Target mean nearest-neighbour distance among crystals of two elements

Which of 14 crystals of two elements has a mean nearest-neighbour distance of 2.552 Å, within 0.050 Å? Candidates are calculated one at a time with r2SCAN in the unnamed code.

Candidates and their known mean atomic mass:

\begin{tabular}{lr}
\hline
candidate & mean atomic mass (u) \\
\hline
AlN (P4\_2/mnm) & 20.49 \\
Ti5Ga4 (P6\_3/mcm) & 57.58 \\
Si5Ge (C2/m) & 35.51 \\
Al3Pt5 (Cmmm) & 132.04 \\
VAu3 (Cu3Au type) & 160.46 \\
W3Mo2 (I4/mmm) & 148.68 \\
Ti2O3 (R-3c) & 28.75 \\
AgSb (WC type) & 114.81 \\
AgPd (P4/mmm) & 107.15 \\
La2Mg17 (R-3m) & 36.37 \\
Cu4O3 (I4\_1/amd) & 43.17 \\
SiB6 (Pm-3m) & 13.28 \\
Cu3Au (Cu3Au type) & 96.90 \\
Si5Ge3 (P-43m) & 44.79 \\
\hline
\end{tabular}

Earlier results for crystals of two elements indicate that those with a higher mean atomic mass mostly have a larger mean nearest-neighbour distance, and the search uses this.

Starting with Si5Ge, the result is 2.364 Å. The result lies below the target, so the search moves to a higher mean atomic mass. Ti5Ga4, at 57.58 u, gives 2.636 Å. The linear estimate from the last two results is a mean atomic mass of about 50.76 u. The closest candidate left is Si5Ge3, at 44.79 u, which gives 2.378 Å. After three runs, the search stops with no crystal found. The results and the guiding rule place the required mean atomic mass between 44.79 u and 57.58 u. None of the remaining candidates lies there, and the nearest value obtained is 2.636 Å, for Ti5Ga4.